This search looks for a crystal with an effective hole mass of 0.18 mₑ, within 0.01 mₑ, among 9 crystals of space group Cm that contain tellurium. The effective hole mass is calculated with SCAN in VASP, one candidate at a time. The structures used here come from a prior relaxation with r2SCAN.

For each candidate, the band gap is already known from earlier calculations. The table shows these values.

```
candidate	band gap (eV)
Be5HgTe6	1.68
Mg7Te5SeS	2.65
Cd3TeSeS	0.84
Zn5HgTe6	1.01
Ge3Sb2Te3Se3	0.44
Cd7Te5SeS	0.75
Zn7Te5SeS	1.33
Mg5HgTe6	1.88
Cd5HgTe6	0.56
```

Earlier results cover crystals of space group Cm that contain tellurium. They show that a larger band gap mostly comes with a larger effective hole mass. The workflow uses this to pick candidates.

The search begins with Cd5HgTe6, which gives an effective hole mass of 0.12 mₑ. This result is too low. The next candidate therefore has a larger band gap. It is Cd3TeSeS, with a band gap of 0.84 eV. Its result is 0.25 mₑ. A linear estimate from the last two results points to a band gap of about 0.69 eV. The closest remaining candidate is Cd7Te5SeS, with 0.75 eV. Its result is 0.19 mₑ. This crystal is the one that was looked for. The search ends here.